Which of 15 crystals of space group Pm has a Debye temperature of 351 K, within 10 K? Candidates are calculated one at a time with MACE-MPA-0 in MACE 0.3.16. The mean atomic mass is available for all candidates and appears in the following table.

\begin{tabular}{lr}
\hline
candidate & mean atomic mass (u) \\
\hline
Zr2TiMoSi4 & 55 \\
CoNi2PdGe4 & 72 \\
Pd2PtRuGe4 & 100 \\
SiGe5Sb8 & 98 \\
Y2GaInN4 & 52 \\
Ti3PtSi4 & 56 \\
GaIn5Sb2As4 & 99 \\
TiCoPt2Si4 & 76 \\
Ni3RuSi2Ge2 & 60 \\
AlCd2Cu & 79 \\
Fe3Pd5 & 87 \\
NaLiMn2S4 & 34 \\
Ag2PdSn & 110 \\
Zr6HfTaSi8 & 71 \\
In3AsPN & 77 \\
\hline
\end{tabular}

The choice of candidates is guided by earlier results for crystals of space group Pm. In these, the Debye temperature is mostly lower when the mean atomic mass is higher.

Starting with GaIn5Sb2As4, the result is 204 K. Since the value is too low, CoNi2PdGe4 is taken next for its lower mean atomic mass of 72 u. The result is 347 K. This crystal is the one that was sought. Its value matches the target of 351 K within the tolerance.